### What biaxial strain in the (0001) plane gives ZrSnSeS3 (P3m1) the effective electron mass we are after

We set out to find which biaxial strain in the (0001) plane gives ZrSnSeS3 (P3m1) an effective electron mass of 0.52 mₑ, within 0.01 mₑ, by calculating with rev-vdW-DF2 in VASP. The choice is limited, as the calculations can be carried out only at -0.75, 0, +0.75 and +1.5 %.

We begin at 0 %, which yields 0.55 mₑ.

The result lies above the target. To learn which way to move, we need a second point, so the next run is at -0.75 %. It comes out at 0.52 mₑ. Close enough to the target of 0.52 mₑ, that result ends the search.